**Finding the pressure that gives Al2CuAuSe4 (I-4) a chosen lattice parameter c**

We searched for the pressure that gave Al2CuAuSe4 (I-4) a lattice parameter c of 11.08 Å, within 0.01 Å. The calculations used r2SCAN in VASP 6.6.1. The answer had to come from runs at 0, 1, 2 and 4 GPa. Those were the only settings allowed.

A first run at 0 GPa came out at 11.13 Å. We had a value that was too high. The physics was clear: pressure usually shortens the lattice parameters. So 2 GPa came next. Its result was 11.03 Å.

From the last two runs, a straight line gave about 1.0 GPa. We took 1 GPa, the closest available. It gave 11.08 Å. The target was 11.08 Å, and this result fell within the tolerance. The search ended.